Ti4C3 (R3m): strain along [0001] under uniaxial stress required for a target mean nearest-neighbour distance

Calculations with GFN1-xTB in tblite serve to find the strain along [0001] under uniaxial stress at which the mean nearest-neighbour distance of Ti4C3 (R3m) equals 2.1105 Å within 0.0006 Å. Runs could be performed at -2, -1, 0, +1 and +2 % and at no other settings.

Starting at -1 %, the result is 2.1047 Å. The result is too low, and because stretching a crystal usually moves its atoms apart, the search moves to +1 %, where the value is 2.1103 Å. This lies within the tolerance, and the search ends after two runs.